Which of 8 crystals that contain rubidium has an electronic permittivity of 3.322, within 0.070? We calculate the electronic permittivity one candidate at a time with PBEsol in VASP.

Below is the band gap of each candidate, as found in earlier calculations.

```
candidate,structure,band gap (eV)
RbBr,zinc blende,4.16
RbKAl2F8,Cmmm,7.03
RbCdF3,cubic perovskite,3.02
RbH,rock salt,2.69
RbTcO4,I4_1/a,3.57
RbN3,P4/mmm,3.70
Rb2Pt3S4,Fmmm,1.33
RbInBr4,P2_1/c,1.87
```

Among crystals that contain rubidium, a larger band gap has mostly gone with a lower electronic permittivity in earlier results. We use that to guide the choice. First up is RbCdF3, with an electronic permittivity of 2.455. Too low a value calls for a smaller band gap. The candidate RbInBr4, with 1.87 eV, is calculated next and gives 3.792. Drawing a straight line through the last two points, the target should sit at a band gap near 2.27 eV. The closest remaining candidate is RbH at 2.69 eV, which gives 2.957. No candidate left to try has a band gap between 1.87 eV and 2.69 eV, which is where the results so far and the search rule place the wanted crystal. The search therefore ends without finding it. For reference, the closest value was 2.957, for RbH.